# Dependence of the lattice parameter c of Ti2AlN (P6_3/mmc) on pressure

Target: a lattice parameter c of 13.5025 Å ± 0.0200 Å for Ti2AlN (P6_3/mmc). Parameter varied: pressure. Method: PBE, VASP 6.6.1. Only the settings 0, 5, 10 and 15 GPa are available for the calculations.

At 0 GPa the first result is 13.6401 Å. At this stage the result is too high, and pressure usually shortens the lattice parameters. Setting 5 GPa is therefore run next. It gives 13.5015 Å. The value is within the tolerance, which ends the search after two runs. By interpolation between the runs, the setting for exactly 13.5025 Å is about 4.96 GPa.